Share of Cl replaced by Br as a control parameter for the mean nearest-neighbour distance of CsCdCl3 (cubic perovskite)

For CsCdCl3 (cubic perovskite), the share of Cl replaced by Br is sought at which the mean nearest-neighbour distance comes to 2.8501 Å, with a tolerance of 0.0080 Å. Each run is a PET-OMAD-S calculation in UPET. Calculations are available only at 0, 33.3, 66.7, 83.3 and 100 %.

The initial run is made at 100 % and gives 2.9689 Å. A value that is too high at the extreme setting of the range leaves only one direction open. The search continued with 83.3 % and obtained 2.9208 Å. A straight line through the last two runs reaches the target at about 59 %. The nearest available setting is 66.7 %, which gives 2.8971 Å. A straight line through the previous two results crosses the target at about 34 %. Taking the nearest available setting, 33.3 %, yields 2.8519 Å. With this result inside the tolerance, the search is complete.